## Search for the strain along [100] under uniaxial stress that gives SnSiO4 (P2) the wanted volume per atom

Calculations with PBEsol (unnamed code) were used to establish which strain along [100] under uniaxial stress brings the volume per atom of SnSiO4 (P2) to 14.025 Å³, with a tolerance of 0.006 Å³. At -1.5, 0, +1.5 and +3 %, and at no other setting, runs could be performed.

The first run, at 0 %, gives 13.985 Å³. Given that stretching a crystal usually gives it more volume, and that the value so far is too low, the next setting is +1.5 %. It gives 14.024 Å³. With this value inside the tolerance, the search is complete.